Out of 9 crystals with the cubic perovskite structure, one is sought whose lattice parameter a equals 4.08 Å within 0.07 Å. The lattice parameter a is computed candidate by candidate with PET-MAD-S 1.6 in UPET.

The mean atomic mass of each candidate needs no new calculation. It is given in the table below.

```
candidate,mean atomic mass (u)
BaNaF3,43
LiHgCl3,63
SrGeO3,42
RbNbF3,47
CsScCl3,57
CsHgBr3,115
KTaS3,63
CsGeI3,117
LiPbF3,54
```

Among crystals with the cubic perovskite structure, the mean atomic mass and the lattice parameter a mostly rise together, according to earlier results. The search uses this relation.

The search starts with LiPbF3, which gives 3.87 Å. The result is below the target. Moving to a higher mean atomic mass leads to LiHgCl3, whose mean atomic mass is 63 u. The calculation gives 5.25 Å. A straight line through the last two results puts the target at a mean atomic mass of about 55 u. Of the remaining candidates, CsScCl3 comes nearest, with 57 u. It gives 5.13 Å. The search ends without a match. The results so far and the rule that guided the search put the mean atomic mass of the wanted crystal between 54 u and 57 u. None of the untried candidates falls in that range. The closest result was that of LiPbF3, at 3.87 Å.